# Looking for the right minimum direct gap among crystals of space group Cm

Goal: find, among 10 crystals of space group Cm, a crystal with a minimum direct gap of 0.70 eV, within 0.10 eV. We run PBE in VASP on one candidate at a time. From earlier calculations we already know the mean nearest-neighbour distance for every candidate. The table lists them.

| candidate | mean nearest-neighbour distance (Å) |
|---|---|
| Ge2SnTe2Se | 2.8217 |
| Zn3HgSe2S2 | 2.4430 |
| TaNbS5 | 2.2816 |
| Zn3CdTe2SeS | 2.5139 |
| Zn5CdO6 | 2.0147 |
| Sc2AlGa3N6 | 2.0079 |
| Y2TaSbO8 | 2.0228 |
| ScAl3N4 | 1.9235 |
| Zn2CdHgS4 | 2.4136 |
| Al2Ga5InAs8 | 2.4935 |

So to pick the next candidate, we lean on what earlier results show for crystals of space group Cm: those with a larger mean nearest-neighbour distance mostly have a smaller minimum direct gap. We begin with Y2TaSbO8 and get a minimum direct gap of 3.59 eV. Since the result is above the target, we pick Zn3CdTe2SeS with its larger mean nearest-neighbour distance of 2.5139 Å. That gives 0.66 eV. So the search stops here: this crystal is the one, found after two runs.